**Films with (010) faces screened by ionisation energy**

Calculations with PW91 in GPAW were made for one candidate after another, to find among 16 films with (010) faces one with an ionisation energy of 5.42 eV within 0.10 eV. The crystal structures had been relaxed beforehand with PBEsol. The following table gives the band gap of the candidates, as found in earlier calculations.

```
candidate         crystal structure                     film  band gap (eV)
GaAlP2(010)                  Pmc2_1                   13.3 Å           1.65
Nb2O5(010)                     Pmmn                    6.4 Å           1.64
Si5Sn(010)                     Imm2          5.9 Å, H-capped           1.14
MgZnO2(010)                       –  11 Å, Mg at the surface           1.74
SnSiO4(010)                    Cmmm                    9.7 Å           1.23
Si3GeSn2(010)                  Imm2          8.3 Å, H-capped           0.77
Al3GaSb3P(010)                   Cm                   10.6 Å           0.57
SnPb2TeSe2(010)                Immm                   13.1 Å           0.44
AlGa2InS6(010)                   Cm                    5.5 Å           1.59
AlGa2In2As5(010)                 Cm                    8.2 Å           1.19
Si3Ge2Sn(010)                  Imm2          6.0 Å, H-capped           1.09
GeSnO4(010)                    Cmmm                    6.6 Å           1.33
MgZn2SnO4(010)                    –  11 Å, Sn at the surface           2.12
MgZn2CdO4(010)                    –  11 Å, Cd at the surface           0.68
In3As2P(010)                   Imm2                    6.4 Å           0.55
In6Sb2AsP3(010)                  Cm                    6.5 Å           0.53
```

Earlier results for films with (010) faces had shown that those with a larger band gap mostly had a higher ionisation energy. This guided the choice of candidates.

The first candidate was MgZnO2(010), with an ionisation energy of 5.26 eV. This was too low, so a crystal with a larger band gap came next: MgZn2SnO4(010), with 2.12 eV. It gave 5.39 eV. The result matched the target of 5.42 eV within the tolerance, so this crystal was the one sought.